### Finding a crystal with a set electron affinity among films with (11-20) faces that contain tin

Here the question was which of 13 films with (11-20) faces that contain tin reaches an electron affinity of 3.0 eV, to within 0.1 eV. The candidates were done one after another with LDA in GPAW 26.7.0.

Previous calculations provide the band gap of all candidates, as follows:

```
candidate          crystal structure             film  band gap (eV)
Si2Ge2SnC(11-20)                P3m1            3.8 Å           0.59
Ge2SnTe2Se(11-20)               P3m1            6.2 Å           0.30
MgSnO3(11-20)                    R-3            5.2 Å           2.05
SiGeSn2(11-20)                   R3m  4.2 Å, H-capped           1.63
Sn2AsI(11-20)                   R-3m            4.2 Å           0.72
BeSnAs2(11-20)                   R3m            7.9 Å           0.26
SiGe2Sn(11-20)                  P3m1  4.1 Å, H-capped           2.48
Si3GeSnC3(11-20)                P3m1            6.7 Å           0.37
SnPbTe2(11-20)                  R-3m            8.9 Å           0.53
GeSn2C(11-20)                    R3m            3.9 Å           0.49
MgSnSeS(11-20)                   R3m            3.9 Å           2.20
GeSn(11-20)                     R-3m  6.4 Å, H-capped           0.80
Si2GeSnC2(11-20)                P3m1            3.5 Å           0.59
```

A helpful pattern from earlier work on films with (11-20) faces that contain tin is that those with a larger band gap mostly have a smaller electron affinity. We can use that to decide which candidate to try.

1. The search begins with SnPbTe2(11-20). Its electron affinity is 4.2 eV.
2. The result is above the target. I therefore moved to a crystal with a larger band gap, namely MgSnSeS(11-20) (2.20 eV), which gives 3.2 eV.
3. Too high, so the next choice is a crystal whose band gap is larger. That is SiGe2Sn(11-20), at 2.48 eV, and it comes out at 3.1 eV.

This crystal is the answer, since its result is within the tolerance of the target.